# The maximum atomic spin moment of ZnCdFeNi (Pmm2) as a function of the biaxial strain in the (001) plane

Which biaxial strain in the (001) plane brings the maximum atomic spin moment of ZnCdFeNi (Pmm2) to 2.70 μB, within 0.01 μB, was established by successive PBE calculations with GPAW. Only the settings -2.4, -1.2, 0, +1.2 and +2.4 % can be examined, as the runs are restricted to these values.

The search begins at 0 %, where the value is 2.62 μB.

The result lies below the target. To find out which way to go, a further run at -1.2 % was performed, which gives 2.60 μB.

The last step went in the wrong direction, so the next calculation is made on the other side, at +1.2 %. It gives 2.65 μB.

Drawing a straight line through the last two points suggests a setting of about +3.6 %. The calculation at +2.4 %, the nearest possible value, gives 2.70 μB.

This lies within the tolerance, and the search ended there.